### Target density: candidates from crystals that contain selenium

Aim: find among 10 crystals that contain selenium one whose density is 5.9 g/cm³, within 0.1 g/cm³. Candidates are run one by one with LDA in GPAW.

The mean atomic mass is available for all the candidates, as follows.

```
candidate            mean atomic mass (u)
Zn4CdTe3Se2 (Cm)                       91
ZnCdHgSe3 (P3m1)                      103
Hg6Te2SeS3 (P3m1)                     136
Ga4GeSb2Se (I-42m)                     84
Ga4Se3S (Cm)                           68
Pt2TeSeS2 (Cm)                        110
Hg2SeS (P3m1)                         128
Cd2Hg2Te2SeS (Pmm2)                   124
Sc2SeS (P4/mmm)                        50
ZnCd3TeSe2S (Amm2)                     90
```

As a guide: in earlier results for crystals that contain selenium, a higher mean atomic mass usually came with a higher density. The first candidate is Ga4GeSb2Se, and its density comes out as 5.5 g/cm³. Too low. Moving to a higher mean atomic mass, we try Zn4CdTe3Se2 (91 u), which gives 5.9 g/cm³. That is the one. Two runs in all.